Among 13 crystals that contain tantalum, the one sought has a c-axis thermal expansion coefficient at 300 K of 4.0 ×10⁻⁶/K, allowing 0.3 ×10⁻⁶/K. Its c-axis thermal expansion coefficient at 300 K is obtained candidate by candidate with PBEsol in VASP.

Earlier calculations give the shear modulus of each candidate, as listed below.

| candidate | shear modulus (GPa) |
|---|---|
| NaTaN2 (R-3m) | 101.41 |
| TiTa3C4 (P4/mmm) | 224.93 |
| HfTaCN (P4/mmm) | 201.57 |
| LiTaO3 (R3c) | 91.34 |
| TaSiAs (P4/nmm) | 110.66 |
| Ta2MoN3 (P-6m2) | 206.14 |
| TaNi2 (I4/mmm) | 81.30 |
| TaNbC2 (R-3m) | 226.18 |
| Ta2VN3 (P-6m2) | 253.13 |
| Hf2TaC2N (P-3m1) | 204.46 |
| TaN (I4_1md) | 269.98 |
| HfTaN2 (P-3m1) | 208.58 |
| HfTaC2 (P-3m1) | 170.95 |

In earlier results for crystals that contain tantalum, crystals whose shear modulus is higher mostly had a smaller c-axis thermal expansion coefficient at 300 K. The search follows this rule within the family. Starting with HfTaC2 gives 7.4 ×10⁻⁶/K. Since the result exceeds the target, TiTa3C4 follows, its shear modulus being higher at 224.93 GPa. The result is 4.7 ×10⁻⁶/K. Linear estimate: a shear modulus near 238.92 GPa. The closest remaining candidate is TaNbC2, at 226.18 GPa, with a result of 5.2 ×10⁻⁶/K. TaNbC2 does not follow the rule of thumb: its result lies further from the target. The shear modulus is only part of the picture. With the result too high, Ta2VN3 is chosen for its higher shear modulus of 253.13 GPa. It returns 3.8 ×10⁻⁶/K. This crystal matches the target of 4.0 ×10⁻⁶/K and is the one that was looked for. The search ends after four runs.